Screening sheets that contain tin for a given electron affinity

Search over 13 sheets that contain tin for an electron affinity of 6.460 eV, within 0.100 eV. Method: r2SCAN+rVV10. Program: the unnamed code. One candidate per run.

From earlier calculations, the candidates have the following values of band gap.

```
candidate	form	band gap (eV)
SnTe	2 layers	0.621
Pt2Sn3S10	single layer	2.000
HfSn3S8	3 layers	1.163
GeSnI2Br2	3 layers	1.851
TiSnS4	2 layers	0.270
ZrSnS4	5 layers	0.385
ZrTiSnSe6	single layer	0.498
SnS	2 layers	1.257
SnS2	single layer	1.952
ZrTiSnS6	single layer	1.057
Sn3Se3S	single layer	0.436
Hf3SnSe2S6	single layer	0.315
Zr3SnS8	3 layers	0.286
```

For sheets that contain tin, earlier results indicate that the electron affinity is mostly smaller where the band gap is larger. The search uses this to decide which candidate to try.

Run 1 is ZrTiSnSe6. Its electron affinity comes out as 5.490 eV. Below the target. A smaller band gap is needed, so TiSnS4 comes next, with 0.270 eV. Its result is 6.481 eV. That matches 6.460 eV. Search done after two runs.